A crystal with a target shear modulus among crystals that contain lanthanum

Which of 8 crystals that contain lanthanum has a shear modulus of 58.4 GPa, within 2.0 GPa? I worked through them one at a time with MACE-MPA-0+D3(BJ) calculations in MACE. The table below lists the volume per atom of every candidate, as known from earlier calculations.

| candidate | structure | volume per atom (Å³) |
|---|---|---|
| La3YI4O4 | I4mm | 25.00 |
| KLaSn2O6 | P4/mmm | 13.57 |
| La2ScAlO6 | R-3 | 12.00 |
| LaScAl2O6 | P4/mmm | 10.15 |
| La2AsN | Fd-3m | 22.84 |
| LaLuY2O6 | Pm | 13.98 |
| LaAlSi2O7 | C2 | 11.60 |
| La2TaNbO8 | P2 | 13.81 |

In earlier results for crystals that contain lanthanum, the ones with a larger volume per atom mostly had a lower shear modulus, which is what I used here. The first candidate is LaAlSi2O7, and its shear modulus comes out as 71.5 GPa. This is too high, so a crystal with a larger volume per atom is next: LaLuY2O6, with 13.98 Å³. It gives 46.8 GPa. A straight line through the last two results puts the target at a volume per atom of about 12.86 Å³. Of the candidates left, KLaSn2O6 comes nearest with 13.57 Å³, and it gives 85.7 GPa. With the value too high, the next candidate is La2TaNbO8, with a larger volume per atom (13.81 Å³). It yields 57.8 GPa. So this is the crystal I was looking for.